We want a crystal with a change in volume per atom of -2.411 %, to within 0.300 %, from a list of 15 point defects in crystals that contain selenium. The calculations, with PBE+D3(BJ) in GPAW, go one candidate at a time. The table below gives the distance to the site's neighbours for each candidate, taken from earlier calculations.

| candidate | crystal structure | defect | mean distance to neighbours (Å) |
|---|---|---|---|
| Ga3InTeSe3 | P3m1 | 8.33% Bi | 2.6926 |
| GaSe | R3m | As-doped, −1% biaxial strain in the (0001) plane, cell of 28 atoms | 2.4225 |
| Se5S | C2 | Sb-doped, cell of 36 atoms | 2.6031 |
| Sn2Se3S | P3m1 | N-doped, cell of 24 atoms | 2.2089 |
| HfSe2 | CdI2 type | 25% P | 2.5899 |
| ZrHfTeSeS2 | Pm | Sb-doped, cell of 24 atoms | 2.9100 |
| Ga4Se3S | P3m1 | Zn-doped, −2.4% biaxial strain in the (0001) plane, cell of 32 atoms | 2.4108 |
| GaIn3TeSe3 | P3m1 | Br-doped, cell of 32 atoms | 2.8850 |
| V2SeS3 | P3m1 | Te-doped, cell of 24 atoms | 2.6704 |
| Ga2InSe3 | P3m1 | I-doped, cell of 36 atoms | 2.8351 |
| TaSn2SeS5 | P3m1 | Br-doped, cell of 36 atoms | 2.8073 |
| ZrSnSe3S | P3m1 | Br-doped, cell of 24 atoms | 2.8162 |
| Se | P3_221 | 5.56% Te | 2.6206 |
| Ga4In4Se7S | P3m1 | 8.33% Zn | 2.4476 |
| NbWSe2S2 | P-6m2 | 25% As | 2.7785 |

Among point defects in crystals that contain selenium, a larger distance to the site's neighbours has mostly gone together with a larger change in volume per atom in earlier results, and the search makes use of this.

1. The calculation for Ga4In4Se7S with 8.33% Zn, the first candidate, gives -1.239 %.
2. The result is above the target. Turning to a crystal with a smaller distance to the site's neighbours, we pick Zn-doped Ga4Se3S (2.4108 Å) and get -2.543 %.

That result lies within the tolerance, which makes this crystal the one being sought. The search ends after two runs.